### Searching among films with (11-20) faces that contain oxygen for a chosen ionisation energy

We want a crystal with an ionisation energy of 4.855 eV, to within 0.200 eV, from a list of 13 films with (11-20) faces that contain oxygen. The calculations, with PBE in SIESTA, go one candidate at a time.

The table below gives the mean nearest-neighbour distance for each candidate, taken from earlier calculations.

| candidate | crystal structure | film | mean nearest-neighbour distance (Å) |
|---|---|---|---|
| Cs2O(11-20) | – | 8 Å, Cs at the surface | 2.6454 |
| BeO(11-20) | wurtzite | 10.8 Å | 1.6175 |
| BaSr2CaO4(11-20) | – | 8 Å, Ca at the surface | 2.3684 |
| BaSrO2(11-20) | – | 8 Å, Ba at the surface | 2.4174 |
| CsRbO(11-20) | – | 8 Å, Rb at the surface | 2.5880 |
| LaInCu2O4(11-20) | – | 8 Å, In at the surface | 1.9445 |
| ZnO(11-20) | wurtzite | 4.9 Å | 1.9288 |
| Tl2CO(11-20) | P3m1 | 7.7 Å | 2.2733 |
| CsKO(11-20) | – | 8 Å, K at the surface | 2.5132 |
| BaSr2PbO4(11-20) | – | 8 Å, Pb at the surface | 2.3654 |
| ScInCdO4(11-20) | R3m | 5.2 Å | 2.0692 |
| LaYCu2O4(11-20) | – | 8 Å, Y at the surface | 1.9355 |
| LaCuO2(11-20) | R-3m | 7.6 Å | 1.9480 |

For films with (11-20) faces that contain oxygen, earlier results suggest a useful rule: where the mean nearest-neighbour distance is larger, the ionisation energy is mostly lower. This helps decide which candidate to try.

We start with Cs2O(11-20). Its ionisation energy is 1.350 eV. Too low, so we move to a smaller mean nearest-neighbour distance. The choice is ScInCdO4(11-20), whose mean nearest-neighbour distance is 2.0692 Å, and its result is 5.170 eV. Too high, so we move to a larger mean nearest-neighbour distance. The choice is Tl2CO(11-20), whose mean nearest-neighbour distance is 2.2733 Å, and its result is 4.945 eV. This is close enough to the target of 4.855 eV, so this crystal is the one the search was looking for, found after three runs.